## PtS (P4_2/mmc): the biaxial strain in the (100) plane that gives a chosen band gap

This search looks for the biaxial strain in the (100) plane that gives PtS (P4_2/mmc) a band gap of 0.31 eV, within 0.01 eV. All runs use PBE in FLEUR. Relaxation of the structures preceded these runs and used PBEsol. Calculations can be done for 0, +0.5, +1 and +1.5 % and for no other settings.

First setting +0.5 %. The value comes out as 0.48 eV.
This is too high. One run does not show which way to go, so a second run is made at 0 %. It gives 0.55 eV.
By a straight line through the last two results, the target lies near +1.71 %. +1.5 % is the closest setting available. It yields 0.31 eV.
This lies within the tolerance. The search ends.